**Longitudinal speed of sound of crystals that contain gallium: selection of a candidate**

The aim is to find which of 16 crystals that contain gallium has a longitudinal speed of sound of 5.233 km/s, within 0.100 km/s. The longitudinal speed of sound is calculated for one candidate at a time with WC in SIESTA 5.4.2.

Each candidate is listed below with its known mean atomic mass.

```
candidate             mean atomic mass (u)
Ga2Pt (antifluorite)                   112
Al2GaInSe6 (R3)                         71
GaInN2 (P-4m2)                          53
GaIn3Sb4 (P-43m)                       113
GaCuSe2 (I-42d)                         73
Ga4As3P (P-43m)                         67
Ga2Au (antifluorite)                   112
Ga2SbAs (P3m1)                          84
Ga3CuP2Te2 (P-4m2)                      74
Ga2AsP (P3m1)                           61
ScGaO3 (R-3c)                           33
GaAlSb2 (P3m1)                          85
GaInHgTe4 (I-4)                        128
GaAgTe2 (I-42d)                        108
GaInP2 (P-4m2)                          62
TiGa (P4/mmm)                           59
```

Among crystals that contain gallium, a higher mean atomic mass has mostly gone together with a lower longitudinal speed of sound in earlier results, and the choice was made accordingly. The first calculation is for GaAlSb2 and gives 4.367 km/s. Because the result is too low, Ga4As3P is calculated next, as its mean atomic mass of 67 u is lower. It gives 5.124 km/s. A straight line through the last two results puts the target at a mean atomic mass of about 64 u. Of the candidates left, GaInP2 comes nearest, with 62 u, and it gives 5.285 km/s. The search ends here, as this crystal fits the target. In total, three runs were made.